Finding a crystal with a target maximum zone-centre phonon frequency without LO shift among crystals that contain silicon

Here we search among 9 crystals that contain silicon for a crystal with a maximum zone-centre phonon frequency without LO shift of 414.8 cm⁻¹, give or take 20.0 cm⁻¹. Each candidate is calculated separately with LDA in GPAW.

Before calculating anything, we collect the known mean atomic mass of every candidate in a table.

| candidate | structure | mean atomic mass (u) |
|---|---|---|
| Si3Sn | P-4m2 | 50.74 |
| WSi | CsCl type | 105.96 |
| VSiGe | I4mm | 50.55 |
| GeSiC2 | P-4m2 | 31.18 |
| ZrSiS | P4/nmm | 50.46 |
| SiS2 | I-42d | 30.74 |
| Mg2SiSnN4 | I-4 | 31.43 |
| ReSi | P2_13 | 107.15 |
| NbSiC2 | P-4m2 | 36.25 |

Earlier results for crystals that contain silicon show that those with a higher mean atomic mass mostly have a lower maximum zone-centre phonon frequency without LO shift, and we can use this to guide our choice.

To get started, we calculate NbSiC2 and obtain 709.4 cm⁻¹. The result is too high. Following our rule, we turn to WSi, which has a higher mean atomic mass of 105.96 u, and obtain 284.1 cm⁻¹. To bring the value up toward the target, we pick a crystal with a lower mean atomic mass, namely Si3Sn with 50.74 u. It yields 460.1 cm⁻¹. At this point the search has come to an end without a match. Judging from the results so far and the rule that guided the search, the crystal we are looking for should have a mean atomic mass between 50.74 u and 105.96 u. However, none of the candidates we have not yet tried falls in that range, so there is nothing left to test. The closest result we obtained was that of Si3Sn, at 460.1 cm⁻¹, after three runs in total.